Finding the biaxial strain in the (001) plane that gives WO3 (P4/nmm) a chosen mean nearest-neighbour distance

The question here is which biaxial strain in the (001) plane sets the mean nearest-neighbour distance of WO3 (P4/nmm) to 1.8070 Å, within 0.0020 Å, and we answer it with r2SCAN calculations in VASP. Only the settings -1.6, -0.8, 0, +0.8 and +1.6 % are open to calculation.

A first calculation at 0 % gives 1.8203 Å.

The current result is too high. It is known that stretching a crystal usually moves its atoms apart. The search accordingly steps to -1.6 %, where the value becomes 1.8061 Å.

The value falls within the tolerance, and the search concludes here.

Between the runs, the value of exactly 1.8070 Å corresponds to about -1.499 %.